To find a crystal among 11 crystals of three elements whose maximum zone-centre phonon frequency without LO shift is 250.2 cm⁻¹, within 30.0 cm⁻¹, we run PBEsol calculations in GPAW for one candidate at a time.

For each candidate the volume per atom is already known from earlier calculations. These values are collected below.

| candidate | structure | volume per atom (Å³) |
|---|---|---|
| TiWC | P3m1 | 12.31 |
| CsHfF3 | cubic perovskite | 17.01 |
| Y3TlC | Pm-3m | 22.88 |
| GaIn2As3 | Imm2 | 26.30 |
| TiMoSi2 | P-6m2 | 14.57 |
| NaBS2 | P2_1/c | 24.90 |
| Pt3Se4S2 | C2/m | 19.12 |
| InCuPt | half-Heusler | 17.30 |
| MgHgS2 | R-3m | 23.88 |
| TlBiTe2 | R-3m | 33.49 |
| B2PN | P3m1 | 8.69 |

In earlier results for crystals of three elements, the volume per atom and the maximum zone-centre phonon frequency without LO shift mostly move in opposite directions, those with a larger volume per atom having a lower maximum zone-centre phonon frequency without LO shift. We follow this trend in choosing. The search opens with NaBS2, whose maximum zone-centre phonon frequency without LO shift is 945.1 cm⁻¹. The result is too high. Following the rule of thumb, we pick TlBiTe2, which has a larger volume per atom of 33.49 Å³, and obtain 107.8 cm⁻¹. That falls short, so a crystal with a smaller volume per atom is next. For GaIn2As3, with a volume per atom of 26.30 Å³, we find 252.2 cm⁻¹. It matches the target of 250.2 cm⁻¹, and the search stops with this crystal.